The aim was a transverse strain of 0.34 % for Ti2AlCu (P2_1/m), within 0.07 %, by adjusting the strain along [100] under uniaxial stress. All runs were r2SCAN calculations in VASP. The calculations can only be run at -2.4, -1.2, +1.2 and +2.4 %.

At -2.4 %, the starting point, the result was 0.74 %.

So far the value had come out too high. As a crystal that is stretched in one direction usually shrinks across it, the sensible next step was +1.2 %, and that run gave -0.36 %.

Fitting a straight line to the last two runs points to about -1.1 %. The run at -1.2 %, as close to that as the settings allow, gave 0.35 %.

That falls within the tolerance, so no further runs were needed.